Tuning the maximum zone-centre phonon frequency without LO shift of GeO2 (rutile) by biaxial strain in the (001) plane

Aim: the biaxial strain in the (001) plane that brings the maximum zone-centre phonon frequency without LO shift of GeO2 (rutile) to 820.3 cm⁻¹, within 3.0 cm⁻¹. Method: PBE in VASP 6.6.1. My calculations are restricted to the settings -3, -2, -1 and 0 %, so I cannot evaluate any value in between.

The first run, at 0 %, gives 786.0 cm⁻¹. −2 % is my second choice: the first run sat at one end of the available settings and returned a value that was too low, so the remaining options all lie on one side. The run with −2 % gives 822.0 cm⁻¹. With this the target is met, and I close the search after two runs.